We search for the biaxial strain in the (0001) plane that brings the density of ScAl6InN8 (R-3m) to 4.71 g/cm³ ± 0.01 g/cm³. All runs use PBE in VASP. Runs are possible only at -1, 0, +1 and +2 %.

First run: 0 %, giving 4.79 g/cm³. The value so far is too high. Since stretching a crystal usually lowers its density, the next setting is +2 %. It gives 4.63 g/cm³. A straight line through the last two runs reaches the target at about +1.0 %. The nearest available setting is +1 %. It gives 4.71 g/cm³. At +1 %, the result of 4.71 g/cm³ lies within tolerance of the target. The search ends here.